# The pressure required for a chosen lattice parameter c in ReWO6 (P4/mmm)

We wish to determine the pressure for which ReWO6 (P4/mmm) has a lattice parameter c of 7.4663 Å, allowing a tolerance of 0.0060 Å. Each trial is a calculation with PET-MAD-S 1.6, carried out in UPET. Runs may be carried out at 0, 3, 6, 9 and 12 GPa, and at no other settings.

We begin at 12 GPa, which yields 7.4358 Å.

We know from physics that pressure usually shortens the lattice parameters. With the present value too low, the appropriate next setting is 9 GPa, and the calculation there gives 7.4624 Å. This value is close enough to 7.4663 Å, and the search is complete after two runs.